**Searching crystals that contain molybdenum for a target mean nearest-neighbour distance**

Here the task is to find, among 13 crystals that contain molybdenum, a crystal with a mean nearest-neighbour distance of 2.709 Å, within 0.030 Å. The mean nearest-neighbour distance is calculated in VASP with LDA, candidate by candidate.

The candidates and their known mean atomic masses are as follows.

| candidate | structure | mean atomic mass (u) |
|---|---|---|
| TiMo | Cmme | 71.91 |
| Cu2Mo | P6/mmm | 74.35 |
| ZrTiMo2N4 | Pmm2 | 48.38 |
| NbMo2 | CdI2 type | 94.94 |
| ZrHfMoN3 | P3m1 | 67.95 |
| AlMo3 | Pm-3n | 78.71 |
| WMoO6 | P6/mmm | 46.97 |
| MoC | NiAs type | 53.98 |
| WMoO6 | Imma | 46.97 |
| Ta2HgMo | Heusler | 164.61 |
| Mo2N | R-3m | 68.64 |
| MoAs2 | I4/mmm | 81.93 |
| Zr2Mo3N5 | R-3m | 54.03 |

Previous results for crystals that contain molybdenum show mean atomic mass and mean nearest-neighbour distance rising mostly together, those with a higher mean atomic mass having a larger mean nearest-neighbour distance. This guides the selection.

The calculation for the first candidate, ZrTiMo2N4, yields 2.129 Å.

This is too low, so a crystal with a higher mean atomic mass comes next: NbMo2, with a mean atomic mass of 94.94 u. It gives 2.727 Å.

The value matches 2.709 Å within the tolerance, so this is the crystal sought.